Finding the biaxial strain in the (001) plane that gives Na2Mg2CS (P4mm) a wanted strain normal to the plane

Here we search for the biaxial strain in the (001) plane that gives Na2Mg2CS (P4mm) a strain normal to the plane of 0.49 %, within 0.10 %, using PBEsol in GPAW. The choice is limited to -1.5, -0.75, +0.75 and +1.5 %, the only settings at which runs can be made.

A first run at -1.5 % gives 0.97 %. The value is too high. Since a crystal that is stretched in a plane usually gets thinner across it, the next setting to try is +0.75 %, which gives -0.50 %. From the last two runs, a linear estimate puts the target at about -0.77 %. At -0.75 %, the nearest available setting, the result is 0.49 %. That is close enough to the target of 0.49 %, and we are done after three runs.